## Band gap of ScNbSi2O8 (I-4m2) tuned by biaxial strain in the (001) plane

Task: find the biaxial strain in the (001) plane at which the band gap of ScNbSi2O8 (I-4m2) reached 3.20 eV, within 0.01 eV. Calculations were run with r2SCAN in VASP 6.6.1. Structures used here came from an earlier relaxation with PBE. The runs were limited to 0, +1.2, +2.4 and +3.6 %. No other settings were possible.

First run at 0 %: 3.27 eV.

The first run had used a setting at one end of the range, and its result was too high. Only settings on one side were left, so +2.4 % came next. It gave 3.10 eV.

A straight line through the last two runs reached the target at about +1.0 %. The nearest available setting was +1.2 %, which gave 3.20 eV.

That met the target within the tolerance. The search was closed after three runs.